**Search among crystals that contain gallium for a target shear modulus**

Calculations with SevenNet-l3i5+D3(BJ) in SevenNet 0.13.0 are made for one candidate at a time, to find which of 11 crystals that contain gallium has a shear modulus of 13 GPa within 2 GPa. The table below lists the mean nearest-neighbour distance of the candidates as known from earlier calculations.

| candidate | mean nearest-neighbour distance (Å) |
|---|---|
| AlGaCu2O4 (P2/m) | 1.8841 |
| Ga4SbAs2P (Amm2) | 2.4252 |
| AlGaAg2S4 (Aem2) | 2.2969 |
| GaIn5SbAs5 (Cm) | 2.6047 |
| ScAlGa2S6 (R3) | 2.3969 |
| YGaIn4N6 (P3) | 2.0906 |
| GaIn7Se8 (Cm) | 2.6217 |
| Ga2SiO5 (Pnnm) | 1.7399 |
| AlGa2InO6 (P-3m1) | 1.9699 |
| ScGa2InO6 (P-3m1) | 1.9894 |
| Al2GaBi3 (Imm2) | 2.7563 |

For crystals that contain gallium, a larger mean nearest-neighbour distance has mostly been found together with a lower shear modulus. The next candidate is chosen on this basis.

The search starts with Ga4SbAs2P, giving 28 GPa. The value lies above the target. The next candidate, GaIn5SbAs5, has a larger mean nearest-neighbour distance (2.6047 Å) and yields 20 GPa. Since the target has been exceeded, Al2GaBi3 is chosen for its larger mean nearest-neighbour distance of 2.7563 Å, and it gives 9 GPa. With a straight line through the last two results, the target is placed at a mean nearest-neighbour distance of about 2.7012 Å. Of the candidates left, GaIn7Se8 is nearest, at 2.6217 Å, and the result is 12 GPa. The target is met by this crystal, so no further candidates are examined.